**The pressure at which InAuTeSe (P3m1) reaches a given volume per atom**

At what pressure does the volume per atom of InAuTeSe (P3m1) come to 30.4 Å³, within 0.2 Å³? This is answered by calculations with PBE, carried out in VASP. The data set contains runs for 0, 2, 4, 6 and 8 GPa, and for no other settings.

The search starts at 0 GPa, where the result is 31.7 Å³. At this point the value is too high. The search continues on the side given by the fact that pressure lowers the volume per atom, which leads to 2 GPa and a result of 30.3 Å³. This is within the tolerance, and the search ends after two runs.